### Locating a wanted linear thermal expansion coefficient at 300 K among crystals that contain arsenic

The task is to find, among 8 crystals that contain arsenic, a crystal whose linear thermal expansion coefficient at 300 K lies within 1 ×10⁻⁶/K of 4 ×10⁻⁶/K. Candidates are calculated one after the other with PET-OMAD-S in UPET.

The table below collects the formation energy of the candidates, as found in earlier calculations.

| candidate | structure | formation energy (eV/atom) |
|---|---|---|
| Sc4AsP3 | Pm-3m | −1.5113 |
| Li4Zn4AsP3 | P-43m | −0.5396 |
| Ba2AsCl | R-3m | −1.7010 |
| Ta4AsP3 | C2 | −0.9120 |
| LaRu2As2 | I4/mmm | −0.7571 |
| TaAs2 | C2/m | −0.5211 |
| In3AsP2 | Imm2 | −0.1998 |
| Ga3InAs4 | P-43m | −0.2668 |

Since earlier results for crystals that contain arsenic show that those with a higher formation energy mostly have a smaller linear thermal expansion coefficient at 300 K, the formation energy of each candidate offered a guide to where its linear thermal expansion coefficient at 300 K would lie.

Starting with Sc4AsP3, the calculation gives 12 ×10⁻⁶/K.

With the value too high, a candidate with a higher formation energy follows. Ta4AsP3, whose formation energy is −0.9120 eV/atom, gives 6 ×10⁻⁶/K.

A straight line through the last two results puts the target at a formation energy of about −0.7122 eV/atom. Of the candidates left, LaRu2As2 comes nearest (−0.7571 eV/atom), and it gives 17 ×10⁻⁶/K.

The result for LaRu2As2 moved away from the target, against the rule of thumb, so the formation energy is not all that counts. The search continues. With the value too high, a candidate with a higher formation energy follows. In3AsP2, whose formation energy is −0.1998 eV/atom, gives 4 ×10⁻⁶/K.

This is the crystal sought, since its result meets the target of 4 ×10⁻⁶/K.